### Which of the crystals that contain molybdenum has the required formation energy

We searched 11 crystals that contain molybdenum for a formation energy of −0.670 eV/atom (tolerance 0.030 eV/atom), calculating one candidate after another with PBE in VASP. Known values of the mean atomic mass for the candidates are as follows.

| candidate | mean atomic mass (u) |
|---|---|
| Ta3Mo3Si2C4 (P-3m1) | 78 |
| Nb2Co9Mo (P6_3mc) | 68 |
| Nb3Mo2N5 (C2/m) | 54 |
| WMo7 (Im-3m) | 107 |
| Ti2NbMo3N6 (P3m1) | 47 |
| NbW2Mo (Pm) | 139 |
| Nb2Mo4N3 (C2/m) | 68 |
| NbWMo2Si8 (I-4m2) | 58 |
| PdMoGe (P4/nmm) | 92 |
| ReMoTe2S2 (Imm2) | 100 |
| ZrHfMo4N6 (P3m1) | 61 |

The choice is guided by earlier results for crystals that contain molybdenum: in these, a higher mean atomic mass usually comes with a higher formation energy.

1. The search starts with NbWMo2Si8, giving −0.442 eV/atom.
2. The value is too high, so the next candidate, Ti2NbMo3N6, has a lower mean atomic mass (47 u). It yields −0.816 eV/atom.
3. From the last two runs, a linear estimate points to a mean atomic mass of about 51 u. Nb3Mo2N5, with 54 u, is closest among the rest and yields −0.664 eV/atom.

This is the crystal sought, so the search ends here.